A search of crystals of space group Pm for a specified band gap

Using LDA in CP2K 2026.2, we compute the band gap of 14 crystals of space group Pm one by one until a candidate reaches 0.6 eV within 0.1 eV. A preceding relaxation with PBEsol provides the crystal structures used here. We list the known mean atomic mass of the candidates below.

```
candidate     mean atomic mass (u)
Al3B5As8                      45.9
NaLaZn2Cd2P4                  64.1
CoNi3Si3Ge                    49.0
Zn3InAg3Sn                    94.2
Si7SnC8                       25.7
ZrTi2Pb3O9                    63.5
Sc2Al3B3N8                    19.7
LaScAlBiO6                    51.6
Al3InP4                       40.0
InCuAgSn                     101.2
Si5GeN8                       23.2
Al6GaInN8                     28.7
AlGa3SbAsP2                   61.8
Ge3Sn3N8                      49.0
```

The choice of candidates follows a trend seen in earlier results for crystals of space group Pm. In these, a higher mean atomic mass usually comes with a smaller band gap. The search begins with Ge3Sn3N8, which yields 0.9 eV. A higher mean atomic mass should lower the result, so we calculate LaScAlBiO6, with 51.6 u, and find 1.8 eV. The result for LaScAlBiO6 moves away from the target, against the rule of thumb, so the mean atomic mass is not all that counts. We continue the search. Since the result is too high, the next candidate has a higher mean atomic mass. ZrTi2Pb3O9 (63.5 u) gives 2.0 eV. The rule of thumb fails for ZrTi2Pb3O9, whose result lies further from the target. The mean atomic mass alone thus does not determine the result, and we continue. To bring the value down, we move to Zn3InAg3Sn, which has a higher mean atomic mass (94.2 u). Its result is 0.0 eV. To bring the value up, we move to NaLaZn2Cd2P4, which has a lower mean atomic mass (64.1 u). Its result is 0.6 eV. This crystal fulfils the criterion, which concludes the search.